We search for the share of Cu replaced by Ni that sets the volume per atom of CuO (P4_2/mmc) to 9.678 Å³ within 0.050 Å³. Each run uses r2SCAN+rVV10 in the unnamed plane-wave code. Calculations are available only at 0, 25, 50, 75 and 100 %.

The initial setting is 100 %. It yields 9.557 Å³.
Starting from the end of the range gives a value that falls short of the target. All remaining settings lie on one side. The next choice is 50 %, giving 10.077 Å³.
The values at 50 % and 100 % lie on either side of the target. A run at 75 % in between yields 9.828 Å³.
The closest result, 9.557 Å³, comes from 100 %. It still lies outside the tolerance. The target of 9.678 Å³ lies between the results of the neighbouring settings 75 % and 100 %. A linear interpolation between them gives about 89 %. No setting therefore satisfies the target.

A complete list of runs, in order of execution, follows.

| share replaced (%) | volume per atom (Å³) |
|---|---|
| 100 | 9.557 |
| 50 | 10.077 |
| 75 | 9.828 |